Search among 13 crystals of space group R3 that contain oxygen for a minimum direct gap of 5.74 eV, tolerance 0.20 eV. Each candidate run separately with r2SCAN in VASP. Geometry came from an earlier relaxation with PBEsol, not with the method used here.

Mean atomic mass is already known for every candidate. Listed below.

```
candidate	mean atomic mass (u)
HfZn2SiO6	43.33
Ga2InBiO6	55.92
Li2TaVO6	34.18
Y2AlGaO6	37.05
Sc3InO6	34.57
NaLiBi2O6	54.39
Al3GaO6	24.67
LiHf2BiO6	66.89
ScAl2BiO6	40.39
KLiBi2O6	56.00
RbLiBi2O6	60.64
Mg2VBO6	20.64
MgZnSn2O6	42.31
```

Among crystals of space group R3 that contain oxygen, earlier results link a higher mean atomic mass to a smaller minimum direct gap in most cases. The choice follows this. Run 1 is NaLiBi2O6. Its minimum direct gap comes out at 0.91 eV. Under target, so lower mean atomic mass next. Candidate Al3GaO6, mean atomic mass 24.67 u. Result: 5.73 eV. So this crystal meets the target of 5.74 eV. Search finished after two runs.